# Finding the pressure that gives ZrHf2TiO8 (Cm) the wanted minimum direct gap

Using PBEsol in CP2K 2026.2, I search for the pressure at which the minimum direct gap of ZrHf2TiO8 (Cm) equals 3.144 eV, within 0.005 eV. I can only run the calculation at the following settings: 0, 2, 4 and 8 GPa.

I start with a run at 0 GPa and obtain 3.104 eV. At the extreme setting I started from, the result was too low. With just one direction left open, 2 GPa is next, and it gives 3.133 eV.

Going in the same direction, I try 4 GPa next, since the last step did not go far enough. It gives 3.159 eV. No setting meets the tolerance. The target of 3.144 eV lies between the results for 2 GPa and 4 GPa, which are neighbours, but neither is close enough. The closest is 2 GPa, with 3.133 eV. A straight line between the two results reaches the target at about 2.8 GPa.